Pb6SeS5 (C2/m) and its lattice parameter c: a scan of pressure

At which pressure does the lattice parameter c of Pb6SeS5 (C2/m) come to 8.3570 Å, within 0.0100 Å? Calculations with PET-OMat-S, run in UPET 0.3.1, are used to find out. Results can only be obtained for 0, 1, 2 and 4 GPa.

The initial calculation, at 0 GPa, returns 8.5496 Å.

At this stage the result is too high. It is known that pressure usually shortens the lattice parameters, so the search moved to 1 GPa, which gave 8.4951 Å.

On a linear estimate from the two latest runs, the target lies near 3.5 GPa. The nearest setting is 4 GPa, giving 8.3578 Å.

This lies within the tolerance, so the search ends here.